To find the share of In replaced by Al at which ScInN2 (C2/m) has a density of 6.0 g/cm³ within 0.1 g/cm³, runs at several settings are calculated with LDA in VASP 6.6.1. Calculations are available only at 0, 33.3, 66.7 and 100 %.

Starting at 100 %, the result is 4.3 g/cm³.

The search began at the end of the range of settings, where the result came out too low. This leaves settings on one side only. With 33.3 % the calculation gives 6.0 g/cm³. The target is reached within the tolerance, and the search finishes here.